We look for the pressure that brings the band gap of Y2TaNbO8 (C222) to 4.528 eV within 0.010 eV, calculating with GLLB-SC in GPAW. Before these calculations, the crystal structures had been relaxed with PBE. The possible settings for a run are limited to 0, 1.5, 3 and 6 GPa, so the answer has to be found among these values.

Run 1 is made at 0 GPa. It gives 4.446 eV. At the outer end of the range, the first run fell short of the target. This leaves one direction open, and the protocol continues with 1.5 GPa. The value obtained there is 4.477 eV.

From the last two results a linear estimate of 4.0 GPa follows. The nearest available setting to this is 3 GPa, which gives 4.506 eV. The last step was not yet far enough. The next setting, 6 GPa, lies beyond it and gives 4.557 eV. The search ends without a match. Between 3 GPa and 6 GPa there is no further setting, and the target of 4.528 eV lies between their results. Neither is close enough. The nearer result belongs to 3 GPa, namely 4.506 eV. Interpolating linearly, the target would be reached at about 4.3 GPa.